The question here is the pressure at which the density of MgB2 (P6/mmm) comes to 2.62 g/cm³, within 0.01 g/cm³. It is answered by calculations with PBE in the unnamed code. Calculations can be done at -2, -1, 0, 0.9, 2.1, 4.5, 9, 15, 22.5 and 30 GPa and at no other setting.

The first value, obtained at 22.5 GPa, is 2.99 g/cm³. It is known that pressure raises the density. With the current value too high, the search continues at 2.1 GPa, which yields 2.68 g/cm³. A straight line through the last two runs reaches the target at about −1.85 GPa. The nearest setting available is −2 GPa, which gives 2.60 g/cm³. A straight line through the two latest results crosses the target near −0.98 GPa. The closest available setting is −1 GPa, and it yields 2.62 g/cm³. This is within the tolerance, and the search ends.